Here, 13 crystals that contain phosphorus are candidates. One of them should have a minimum direct gap of 6.652 eV, within 0.200 eV. The candidates are calculated one by one with PBE0@PBE, using GPAW 26.7.0. Before these calculations, the structures had been relaxed with PBEsol.

The candidates are listed below, with their known mean atomic mass.

```
candidate    structure  mean atomic mass (u)
Al2AsP           P-4m2                 39.96
AuSbP2O7            C2                 44.79
AlGa3SbAs2P         Pm                 67.34
AlPO4           P3_121                 20.33
B2SbP              R3m                 43.59
ZnSnP2           I-42d                 61.51
Al2GaAs2P         Imm2                 50.75
NaPN2            I-42d                 20.49
Al2SbP           P-4m2                 51.67
BPO4                C2                 17.63
AuAsP2O7            C2                 40.53
Mg2PCl           P-6m2                 28.76
AuBiP2O7            C2                 52.72
```

For crystals that contain phosphorus, earlier results indicate that a higher mean atomic mass mostly goes with a smaller minimum direct gap. The candidates are chosen with this in mind.

A first calculation is made for AuBiP2O7. It gives 5.277 eV. The result is too low. A lower mean atomic mass is therefore sought. B2SbP is chosen (43.59 u), and it gives 2.973 eV. Against the rule of thumb, B2SbP led away from the target. Clearly, the mean atomic mass does not decide everything. Further candidates are tried. As the value is too low, the search moved to a lower mean atomic mass, taking BPO4 (17.63 u). The outcome was 6.737 eV. The target is met by BPO4, with 6.737 eV. In all, three runs were made.